Determination of the thickness of a film with (10-10) faces that gave Ti2O (CdI2 type) the wanted mean nearest-neighbour distance

At which thickness of a film with (10-10) faces does the mean nearest-neighbour distance of Ti2O (CdI2 type) come to 2.06 Å, within 0.01 Å? PBE calculations in Quantum ESPRESSO 7.5 were used to find out. No runs could be made outside the settings 5.2, 7.7, 10.3 and 12.9 Å.

The starting point was 10.3 Å. The result was 2.08 Å. This was too high. With only one run, the direction was not yet known, so a second run was made at 12.9 Å. It gave 2.09 Å. Since the step had gone the wrong way, the next run was made at 7.7 Å, giving 2.06 Å. The tolerance was met, and the search ended here.